The task is to find, among 10 films with (001) faces, a crystal with an ionisation energy of 3.362 eV to within 0.100 eV. Each candidate is calculated in turn with SCAN in VASP 6.6.1. Before these calculations, the structures had been relaxed with r2SCAN. Values of the band gap from earlier calculations are available for all candidates and appear in the table that follows.

| candidate | crystal structure | film | band gap (eV) |
|---|---|---|---|
| MgSe(001) | rock salt | 8.2 Å | 2.455 |
| YbS(001) | rock salt | 8.5 Å | 2.523 |
| YNbO4(001) | P2/c | 10.5 Å | 3.875 |
| CuAgCl2(001) | – | 11 Å, Cu at the surface | 0.764 |
| YN(001) | rock salt | 22.1 Å | 0.560 |
| NaSbO2(001) | C2/c | 8.7 Å | 2.156 |
| SiGeO4(001) | P2_1/c | 9.4 Å | 3.281 |
| BaTeO3(001) | P2_1/m | 6.8 Å | 4.064 |
| MgZnO2(001) | I4_1/amd | 10.6 Å | 1.916 |
| LiAgCl2(001) | – | 11 Å, Li at the surface | 2.507 |

Earlier results for films with (001) faces show that those with a larger band gap mostly have a higher ionisation energy, and this guided the choice of candidates.

1. For the first candidate, MgSe(001), the calculation gives 5.619 eV.
2. To bring the result down, we choose a crystal with a smaller band gap, YN(001) at 0.560 eV, which gives 3.370 eV.

That places it within the tolerance, and the search concludes after two runs.